For TiSnPb2O6 (Pmm2), the biaxial strain in the (100) plane is sought that yields a density of 8.13 g/cm³, with a tolerance of 0.02 g/cm³. Answers are obtained from MACE-MPA-0 calculations carried out with MACE. The available runs are restricted to settings of -1, 0, +1 and +2 %.

An initial calculation at 0 % yields 8.19 g/cm³.

The current value is too high. As stretching a crystal usually lowers its density, the appropriate next setting is +2 %, for which the calculation returned 7.99 g/cm³.

The straight line through the preceding two runs meets the target at roughly +0.6 %. At the nearest available setting, +1 %, the result is 8.09 g/cm³.

No available setting meets the target of 8.13 g/cm³ within the tolerance. The adjacent settings 0 % and +1 % bracket it, and the nearer result is that of +1 %, namely 8.09 g/cm³. A straight line between the two results would reach the target near +0.6 %.